### Screening crystals that contain carbon for a target minimum optical phonon frequency

This search covers 16 crystals that contain carbon. The target is a minimum optical phonon frequency of 140.01 cm⁻¹, with a tolerance of 6.00 cm⁻¹, and I calculate the candidates singly with HSE06 in the unnamed code.

Before choosing, I collected the bulk modulus of each candidate from earlier calculations, as shown in the following table.

<table>
<tr><th>candidate</th><th>structure</th><th>bulk modulus (GPa)</th></tr>
<tr><td>Zr3VC4</td><td>Cmmm</td><td>254</td></tr>
<tr><td>HfMoSi2C4</td><td>P3m1</td><td>201</td></tr>
<tr><td>ZrTa3C4</td><td>Pmmm</td><td>321</td></tr>
<tr><td>Ti2VC3</td><td>P-3m1</td><td>300</td></tr>
<tr><td>WMoSi2C4</td><td>P3m1</td><td>248</td></tr>
<tr><td>HfV3C4</td><td>Pm-3m</td><td>303</td></tr>
<tr><td>ZrTiC2</td><td>P-3m1</td><td>251</td></tr>
<tr><td>Ti3C2N</td><td>I4/mmm</td><td>291</td></tr>
<tr><td>HfTi3CN3</td><td>Pm-3m</td><td>294</td></tr>
<tr><td>HfTa2SiC4</td><td>P3m1</td><td>195</td></tr>
<tr><td>YScCO</td><td>P6_3mc</td><td>143</td></tr>
<tr><td>Nb2VC3</td><td>P-3m1</td><td>331</td></tr>
<tr><td>Ta6CN2</td><td>P-31m</td><td>303</td></tr>
<tr><td>YInCO</td><td>P6_3mc</td><td>138</td></tr>
<tr><td>Ca3MgC4N8</td><td>R-3m</td><td>78</td></tr>
<tr><td>In2Ni6C</td><td>Fm-3m</td><td>168</td></tr>
</table>

Earlier results for crystals that contain carbon show that those with a higher bulk modulus mostly have a higher minimum optical phonon frequency, and I used this to guide my choice.

The first candidate is Ca3MgC4N8, with a minimum optical phonon frequency of 111.94 cm⁻¹. Since the result is too low, I moved to YInCO, whose bulk modulus is higher at 138 GPa. The result is 61.78 cm⁻¹. The rule of thumb failed for YInCO, whose result moved away from the target. The bulk modulus alone does not settle it, so the search continues. Since the result is too low, I moved to WMoSi2C4, whose bulk modulus is higher at 248 GPa. The result is 86.13 cm⁻¹. The value is too low. So the next pick is ZrTa3C4, whose bulk modulus is higher, at 321 GPa. It gives 89.35 cm⁻¹. The value is too low. So the next pick is Nb2VC3, whose bulk modulus is higher, at 331 GPa. It gives 137.12 cm⁻¹. This crystal meets the target of 140.01 cm⁻¹, and I stopped the search here.